The aim of this search is to find which of 10 crystals that contain magnesium has a minimum direct gap of 1.068 eV, within 0.100 eV. The minimum direct gap is calculated with HSE06@PBE in GPAW for one candidate at a time. The geometries were taken from an earlier relaxation with PBEsol.

The known values of the mean atomic mass for the candidates are collected in the following table.

| candidate | mean atomic mass (u) |
|---|---|
| MgCd5Se6 (P3m1) | 88 |
| Mg3Sb2 (Pn-3m) | 63 |
| Mg2ZrHfO6 (I4/m) | 41 |
| MgCdHgTe3 (P3m1) | 120 |
| MgZnHgTe3 (Imm2) | 112 |
| Mg2HgO3 (P-3m1) | 50 |
| MgCd3O4 (P3m1) | 53 |
| Mg2SeS (P3m1) | 40 |
| Mg3Zn2CdS6 (P3m1) | 42 |
| Mg2Ag2CS (P4mm) | 51 |

For crystals that contain magnesium, it is known from earlier results that the mean atomic mass and the minimum direct gap mostly move in opposite directions: those with a higher mean atomic mass tend to have a smaller minimum direct gap. This served as a guide in choosing.

The first calculation is made for Mg3Zn2CdS6 and gives 3.014 eV.

With the result too high, MgCd5Se6 is chosen next for its higher mean atomic mass of 88 u. It gives 1.643 eV.

A straight line through the last two results puts the target at a mean atomic mass of about 107 u. Of the remaining candidates, MgZnHgTe3 comes nearest, with 112 u, and it gives 1.537 eV.

As this is above the target, the next candidate is MgCdHgTe3, whose mean atomic mass of 120 u is higher. Its calculation yields 1.092 eV.

The result agrees with the target of 1.068 eV within the tolerance, and the search among the crystals ends here.